The aim is to find the biaxial strain in the (11-20) plane at which Ga2SbAs (R3m) has a mean nearest-neighbour distance of 2.521 Å, to within 0.001 Å. Calculations use PBEsol in VASP 6.6.1. We can run the calculation at 0, +0.8, +1.6 and +2.4 %, but not at any other setting.

The search begins at 0 %, which gives 2.503 Å. The current result is too low, and stretching a crystal usually moves its atoms apart. The search accordingly continues with +0.8 % and obtains 2.512 Å. Drawing a straight line through the last two points gives about +1.60 %. The nearest setting we can use, +1.6 %, yields 2.521 Å. With this, the target is met and the search is complete.